Setting the minimum direct gap of SiC (zinc blende) by adjusting the shear strain between [110] and [001]

The question here is at which shear strain between [110] and [001] the minimum direct gap of SiC (zinc blende) reaches 5.06 eV, to within 0.01 eV. We answer it with r2SCAN+D4 calculations in the unnamed code. The runs are restricted to 0, +0.75, +1.5 and +2.25 %. No other settings can be used.

The search begins with a run at +2.25 %, giving 4.89 eV. With the first run at the end of the available range and its result too low, the search can only move one way. Next is +1.5 %, which gives 4.95 eV. The linear estimate based on the last two results is about +0.13 %, so the next run is at 0 %, the nearest available setting. It gives 5.06 eV. The result lies within the tolerance, which ends the search after three runs.